The task is to pick, from 9 crystals that contain sodium, a crystal whose maximum zone-centre phonon frequency without LO shift is 363.69 cm⁻¹, give or take 20.00 cm⁻¹. Each candidate is calculated in turn with MACE-MPA-0, using MACE. Earlier calculations give us the volume per atom of every candidate. These values are collected in the following table.

```
candidate	structure	volume per atom (Å³)
NaAuBrCl	R3m	30.6
NaLi2Pb	Heusler	22.1
NaHf2BiO6	P4mm	14.3
NaSr2ClO6	Fm-3m	12.2
NaLaO2	I4_1/amd	16.6
CsNaCd8Sb6	Pmmm	32.1
NaAgGeO3	Pmm2	14.9
NaCuBrCl	R3m	23.8
NaAlTeS	Pmm2	28.8
```

Let us use what is already known about crystals that contain sodium. For these crystals, earlier results show that a larger volume per atom mostly comes with a lower maximum zone-centre phonon frequency without LO shift, and this helps us decide which candidate to try.

1. We begin the search with NaAgGeO3. The result is 800.90 cm⁻¹.
2. To bring the value down, a crystal with a larger volume per atom is needed. NaAlTeS, with a volume per atom of 28.8 Å³, gives 361.07 cm⁻¹.

This matches the target of 363.69 cm⁻¹, so this crystal is the one we were looking for. The search took two runs.